Screening of crystals that contain cadmium by Debye temperature

A crystal with a Debye temperature of 205.46 K (tolerance 4.00 K) is sought among 13 crystals that contain cadmium. Each candidate is calculated in turn, using Stillinger-Weber in LAMMPS.

The mean atomic mass, already known, is listed for each candidate:

```
candidate           mean atomic mass (u)
ZnCd4HgSe5S (P1)                    95.2
ZnCd3HgSe5 (Cm)                     99.8
ZnCd7Te4Se2S2 (Pm)                  99.0
Cd3Te2Se (Imm2)                    111.9
Cd3Hg2Se3S2 (R3m)                  103.9
Cd4HgTe5 (R3m)                     128.8
Cd2SeS (P-4m2)                      84.0
HgCdTe2 (P6_3mc)                   142.1
Cd2Hg6Te6SeS (R3m)                 144.1
ZnCd4HgTe3Se3 (Cm)                 111.3
Cd2TeS (R3m)                        96.1
Cd5Te4Se (Imm2)                    115.1
Cd5Hg2TeS6 (R3m)                    91.7
```

Previous results show that, for crystals that contain cadmium, the mean atomic masses and Debye temperatures mostly move in opposite directions: a higher mean atomic mass goes with a lower Debye temperature. The choice was made accordingly.

1. The search begins with Cd2SeS, which gives 288.94 K.
2. Too high. Next is Cd4HgTe5, whose mean atomic mass is higher (128.8 u). Result: 177.22 K.
3. A straight line through the last two results puts the target at a mean atomic mass of about 117.5 u. Of those left, Cd5Te4Se comes nearest (115.1 u) and gives 199.19 K.
4. By the linear estimate, the mean atomic mass should be about 111.2 u. Nearest among the remaining crystals: ZnCd4HgTe3Se3, 111.3 u, giving 208.99 K.

This result meets the target of 205.46 K, so the crystal sought has been found, after four runs.